A search among crystals of three elements for a prescribed band gap

This study searches 9 crystals of three elements for a band gap of 3.968 eV within 0.200 eV. Each candidate is evaluated in turn with G0W0@HSE06 as implemented in VASP. The geometries used here were obtained from earlier relaxations with HSE06. Known values of the mean atomic mass for all candidates are summarised as follows.

```
candidate         mean atomic mass (u)
NbTlO4 (P2/c)                       60
NbInO4 (P2/c)                       45
Li2SiF6 (P321)                      17
Mg4Te3S (Cm)                        64
Ge4Te3Se (Cm)                       94
ZnGeAs2 (I-42d)                     72
Mg3BN3 (P4/mmm)                     18
GaBN2 (R3m)                         27
Rb2PtCl6 (Fm-3m)                    64
```

Earlier results for crystals of three elements indicate that those with a higher mean atomic mass mostly have a smaller band gap, and this trend guides the choice of candidates. The first candidate, ZnGeAs2, gives a band gap of 1.252 eV. As this falls short of the target, a crystal with a lower mean atomic mass is chosen next: NbTlO4, with 60 u, which gives 3.969 eV. This crystal therefore meets the criterion of 3.968 eV, and the search concludes after two runs.